### Selection of crystals of space group R-3 by band gap

The question considered here is which of 10 crystals of space group R-3 has a band gap of 5.6 eV, within 0.1 eV. The band gap is calculated for one candidate at a time with PBEsol in ABINIT 10.8.3. These calculations start from structures that had been relaxed with PBE.

Each candidate is listed below with its mean atomic mass, a quantity already known:

```
candidate  mean atomic mass (u)
Li2TaNbO6                 38.37
MgSiO3                    20.08
Li8HfO6                   22.00
MgSnO3                    38.20
Al2O3                     20.39
MgTiO3                    24.03
Ba2TaBiO6                 76.06
AgNbO3                    49.75
TaAg2SbO6                 61.44
LiNbO3                    29.57
```

Earlier results for crystals of space group R-3 show that those with a higher mean atomic mass mostly have a smaller band gap. This guides the choice of candidates.

The search begins with TaAg2SbO6. Its band gap is calculated to be 1.5 eV.

Since the value is too low, MgSiO3 is calculated next, its mean atomic mass (20.08 u) being lower. The result is 5.6 eV.

The search thus ends with this crystal, whose value matches the target of 5.6 eV within the tolerance.